We look for the biaxial strain in the (001) plane at which CdTe (zinc blende) has a volume per atom of 34.57 Å³. A difference of 0.02 Å³ is allowed. The runs use PBEsol in Quantum ESPRESSO 7.5. The choice is limited to 0, +0.5, +1 and +1.5 %. A run at a setting in between is not possible.

Our first calculation is at +0.5 %. It yields 34.46 Å³. So far the result is too low. Because stretching a crystal usually gives it more volume, the next setting is +1.5 %. It gives 34.66 Å³. The linear estimate from the last two runs is about +1.05 %. The closest setting we can use is +1 %. There the result is 34.57 Å³. The result lies within the tolerance of the target value. We stop.